Which of the crystals of two elements has the desired minimum direct gap?

We search among 9 crystals of two elements for one whose minimum direct gap equals 4.219 eV to within 0.090 eV. Each candidate is calculated in turn, using HSE06+D3(BJ) in VASP. It should be kept in mind that the geometries come from a prior relaxation with r2SCAN+D3(BJ). The following table gives the known mean atomic mass of each candidate.

\begin{tabular}{lrr}
\hline
candidate & structure & mean atomic mass (u) \\
\hline
BeTe & R-3m & 68.31 \\
Se2C & Pbcn & 56.65 \\
Te2C & Cmce & 89.07 \\
SiTe2 & Ibam & 94.43 \\
GaS & R3m & 50.89 \\
SiSe2 & Ibam & 62.01 \\
SnSe2 & R-3m & 92.22 \\
WSe2 & R3m & 113.93 \\
SiS2 & Ibam & 30.74 \\
\hline
\end{tabular}

For crystals of two elements, earlier results suggest that the mean atomic mass and the minimum direct gap tend to move in opposite directions: a higher mean atomic mass mostly comes with a smaller minimum direct gap. This guides the choice of candidates.

1. The search begins with Te2C, which yields 1.361 eV.
2. Being below the target, the result points toward a lower mean atomic mass, so we calculate SiS2 (30.74 u) and find 4.264 eV.

With that, the search is over, since this crystal matches the target within the tolerance after two runs.